**Tuning the transverse strain of Zr3CN2 (Immm) by strain along [001] under uniaxial stress**

The question was at which strain along [001] under uniaxial stress the transverse strain of Zr3CN2 (Immm) reached 0.488 %, within 0.050 %. I answered it with calculations using PBEsol in VASP. The set of settings open to calculation was -2, -1, +1 and +2 %, and nothing else.

My first run was at +2 %. It gave −0.455 %.

Since a crystal that is stretched in one direction usually shrinks across it and the current value was too low, the next run went to +1 %. That run gave −0.228 %.

Drawing a straight line through the last two results put the target at roughly −2.2 %, so I ran the closest available setting, −2 %. It gave 0.468 %.

With that run inside the tolerance, the search was complete after three runs.